Tuning the mean nearest-neighbour distance of MgB2Br8 (P-3m1) through the pressure

In this exercise we ask at which pressure the mean nearest-neighbour distance of MgB2Br8 (P-3m1) reaches 2.0530 Å, within 0.0020 Å. We answer the question with PET-OMat-S+D3(BJ) calculations in UPET 0.3.1. The set of possible settings is fixed: runs can be made at 0, 2, 4 and 8 GPa, but not at any other value.

At 0 GPa, where we start, the calculation gives 2.0782 Å.

Our current result is too high, and we know that pressure usually brings the atoms closer together. This tells us which side of the range to search, and the next run, with 2 GPa, gives 2.0661 Å.

The linear estimate based on the last two runs is about 4.2 GPa. Since 4 GPa is the nearest setting we have, we run there and find 2.0544 Å.

Since the value now falls within the tolerance, no further runs are needed, and the search finishes after three runs.

For reference, all of these runs are collected in the following table in the order they were made.

```
pressure (GPa)  mean nearest-neighbour distance (Å)
0                                            2.0782
2                                            2.0661
4                                            2.0544
```